Calculations with WC in SIESTA were made to find at which pressure the lattice parameter a of Sc2Ge2Te3S2 (Cm) would come to 12.544 Å, with a tolerance of 0.020 Å. Only the settings 0, 1.5, 3 and 6 GPa were open to calculation.

The value obtained in the first run, at 0 GPa, was 12.645 Å. So far the result had been too high. It is known that pressure usually shortens the lattice parameters. The search therefore moved to 3 GPa, and this gave 12.450 Å. By a linear estimate through the last two points, the target lay at about 1.6 GPa. At 1.5 GPa, the nearest setting that could be used, the result was 12.546 Å. The result was therefore close enough to the target of 12.544 Å, and no further runs were made.